### Looking through crystals with the rock-salt structure for a given volume per atom

We look among 15 crystals with the rock-salt structure for one with a volume per atom of 19.2 Å³, within 0.7 Å³. The volume per atom is calculated with LDA in GPAW 26.7.0, one candidate after another. The table below gives the mean atomic mass of each candidate, which is known beforehand.

```
candidate  mean atomic mass (u)
NbC                        52.5
KBr                        59.5
FeO                        35.9
MgO                        20.2
AgBr                       93.9
NiO                        37.3
HfN                        96.2
InPd                      110.6
CeN                        77.1
SnSb                      120.2
PbSe                      143.1
LiCl                       21.2
ZrN                        52.6
SrO                        51.8
CaO                        28.0
```

Among crystals with the rock-salt structure, a higher mean atomic mass mostly goes with a larger volume per atom, as earlier results show. This tells us which candidates to try first.

Our first calculation is for PbSe, and the result is 27.4 Å³. Too high. Following the rule of thumb, we move to a lower mean atomic mass and calculate HfN (96.2 u), which gives 11.1 Å³. Drawing a straight line through the last two results, we expect the target near a mean atomic mass of 119.5 u. The closest remaining candidate is SnSb (120.2 u), which yields 27.3 Å³. From a straight line through the two latest results, the target should be near a mean atomic mass of 108.2 u. The nearest candidate left is InPd, at 110.6 u, with a result of 18.9 Å³. The result agrees with the target within the tolerance, so the search ends with this crystal.